For Cs2Pb2Br3Cl3 (P-4m2), the question is which pressure gives a band gap of 1.22 eV, with a tolerance of 0.02 eV. The runs use PBEsol in VASP. Calculations are available only at 0, 1, 2 and 4 GPa.

Starting at 0 GPa, the result is 1.61 eV. The search began at the end of the range of settings, where the result came out too high. This leaves settings on one side only. With 1 GPa the calculation gives 1.44 eV. By a linear estimate from the last two runs, the target lies at about 2.3 GPa. The closest setting that can be used is 2 GPa, and it gives 1.29 eV. The last step helped but fell short, so 4 GPa, further on, comes next. It yields 1.23 eV. The target is reached within the tolerance, and the search finishes here.